Target: a band gap of 2.43 eV for K6CrIrF12 (R-3m), within 0.02 eV. Variable: pressure. Method: PBE in GPAW. Runs are available only at 0, 2, 4 and 8 GPa.

At 0 GPa the result is 2.33 eV. The first run used the setting at one end of the range, and its value came out too low. That leaves only the settings on one side, so 2 GPa is tried next. It gives 2.43 eV. The result lies within tolerance. Total: two runs.